This search looks for a crystal with an ionisation energy of 4.97 eV, within 0.02 eV, among 9 films that contain phosphorus. Each candidate in turn gets a PBEsol calculation in VASP.

The table below collects the mean nearest-neighbour distance of the candidates from earlier calculations.

<table>
<tr><th>candidate</th><th>crystal structure</th><th>film</th><th>mean nearest-neighbour distance (Å)</th></tr>
<tr><td>Al2AsP(11-20)</td><td>P3m1</td><td>7.9 Å</td><td>2.359</td></tr>
<tr><td>AlB3PN3(010)</td><td>Cm</td><td>5.6 Å</td><td>1.546</td></tr>
<tr><td>GaIn2P3(100)</td><td>I-4m2</td><td>6.1 Å</td><td>2.449</td></tr>
<tr><td>GaIn2As2P(010)</td><td>Cm</td><td>4.2 Å</td><td>2.416</td></tr>
<tr><td>In3SbAsP(010)</td><td>Imm2</td><td>8.7 Å</td><td>2.616</td></tr>
<tr><td>AlGa4As3P2(11-20)</td><td>R3m</td><td>5.9 Å</td><td>2.383</td></tr>
<tr><td>In2SbP(11-20)</td><td>R3m</td><td>8.7 Å</td><td>2.605</td></tr>
<tr><td>In5As4P(11-20)</td><td>R3m</td><td>6.4 Å</td><td>2.601</td></tr>
<tr><td>AlGa2As2P(010)</td><td>Imm2</td><td>11.9 Å</td><td>2.383</td></tr>
</table>

Earlier results for films that contain phosphorus show that those with a larger mean nearest-neighbour distance mostly have a lower ionisation energy. This guides the choice of the next candidate. A calculation on In3SbAsP(010) opens the search and returns 4.70 eV. The result lies below the target. We move to a smaller mean nearest-neighbour distance and take Al2AsP(11-20) (2.359 Å), which yields 5.70 eV. The last two results suggest, by a linear estimate, a mean nearest-neighbour distance of about 2.547 Å, so the next candidate is In5As4P(11-20) (2.601 Å). Its result is 4.97 eV. The search therefore ends with this crystal as the one sought.